## Adjustment of strain along [0001] under uniaxial stress toward a set density for Ga2In2AsN3 (P3m1)

The aim was to find the strain along [0001] under uniaxial stress at which the density of Ga2In2AsN3 (P3m1) reached 6.260 g/cm³, within 0.004 g/cm³. Calculations with PET-OMAD-S in UPET 0.3.1 were used. Runs were possible only at -1.6, -0.8, 0, +0.8 and +1.6 %.

The first run, at 0 %, gave 6.304 g/cm³. The last value came out too high. As stretching a crystal usually lowers its density, the appropriate side was clear, and +0.8 % produced 6.282 g/cm³. A straight line through the last two runs reached the target at about +1.60 %. The nearest available setting, +1.6 %, gave 6.259 g/cm³. This was within the tolerance, and the search for 6.260 g/cm³ ended after three runs.